The question is which biaxial strain in the (0001) plane gives CoNi2Cu2 (R3m) a volume per atom of 10.678 Å³, within 0.020 Å³. It was answered by calculations with r2SCAN in the unnamed code. Calculations are available only at the following settings: -1.5, -0.75, 0, +0.75 and +1.5 %.

The first run, at 0 %, gives 10.910 Å³.

The value so far is too high. Since stretching a crystal usually gives it more volume, the next setting to try is -0.75 %, which gives 10.796 Å³.

A straight line through the last two runs reaches the target at about -1.53 %. The nearest available setting is -1.5 %, which gives 10.682 Å³.

The search is finished: the result lies within the tolerance, reached in three runs.